We searched 9 hafnium vacancies for one with a defect formation energy of 17.0 eV (within 0.5 eV). Candidates were calculated one after another with LDA in the unnamed plane-wave code.

Earlier calculations had given the outward shift of the neighbours for every candidate, as shown in the following table.

```
candidate   crystal structure                                                                 defect  mean outward shift of neighbours (Å)
Hf3Ni2Si3                Cmcm                            Hf vacancy (16-fold site), cell of 47 atoms                                 -0.02
Hf2SiSnO8               I-4m2                             Hf vacancy (8-fold site), cell of 23 atoms                                  0.27
ZrHfO4                  P-4m2  Hf vacancy, +2.4% biaxial strain in the (001) plane, cell of 47 atoms                                  0.10
Zr2HfTiO8                 I-4                                           Hf vacancy, cell of 47 atoms                                  0.13
Hf3TaNb2N6               P3m1                             Hf vacancy (site 3 of 3), cell of 47 atoms                                  0.06
Hf5NbC6                 P-3m1                             Hf vacancy (site 3 of 3), cell of 47 atoms                                  0.07
Hf4CN2                 I4/mmm                             Hf vacancy (5-fold site), cell of 34 atoms                                  0.10
HfTa2C3                  Immm                                           Hf vacancy, cell of 29 atoms                                  0.03
CaHfNi2C2               P-4m2                                           Hf vacancy, cell of 23 atoms                                  0.02
```

Earlier results for hafnium vacancies showed that those with a larger outward shift of the neighbours mostly have a higher defect formation energy. This guided the choice of candidates.

For the Hf vacancy in Hf5NbC6, the first candidate, the result was 8.7 eV. Too low. The next candidate, the Hf vacancy in Zr2HfTiO8, had a larger outward shift of the neighbours of 0.13 Å and came out at 17.6 eV. The value was above the target. We moved to a smaller outward shift of the neighbours and took the Hf vacancy in ZrHfO4 (0.10 Å), which gave 16.9 eV. This crystal met 17.0 eV, which ended the search after three runs.